Which of the films that contain indium has the wanted ionisation energy

We search 10 films that contain indium for one whose ionisation energy equals 5.289 eV within 0.020 eV. Each candidate in turn gets a calculation with PBE+D3 in VASP 6.6.1. Before these calculations, the crystal structures were relaxed with PBE. We know the band gap of each candidate from earlier calculations, and the table shows these values.

```
candidate,crystal structure,film,band gap (eV)
Al5Ga5In5Sb6As9(010),–,"10 Å, Sb at the surface",0.274
Al3InSb2P2(010),Cm,10.6 Å,0.850
Al2InAs2P(100),Imm2,8.2 Å,1.238
AlGaInAs3(010),–,"10 Å, As at the surface",0.802
LiInSe2(010),Pna2_1,4.3 Å,2.212
AlGaIn3As3N2(010),Cm,7.8 Å,0.718
GaInSbAs(11-20),P3m1,6.6 Å,0.473
InAlN2(11-20),P3m1,5.0 Å,0.671
CuInS2(110),I-42d,3.9 Å,1.380
Al5Ga5In5As9P6(010),–,"10 Å, P at the surface",0.827
```

To choose among the candidates, the search uses what earlier results show for films that contain indium, namely that a larger band gap mostly comes with a higher ionisation energy.

Starting with Al5Ga5In5Sb6As9(010), we find an ionisation energy of 4.350 eV. The result lies below the target. We therefore turn to CuInS2(110), whose band gap of 1.380 eV is larger, and obtain 5.418 eV. The last two points, on a straight line, place the target near a band gap of 1.246 eV. We choose Al2InAs2P(100), whose band gap of 1.238 eV comes closest, and obtain 5.302 eV. This value meets the target of 5.289 eV, so the search has found its crystal.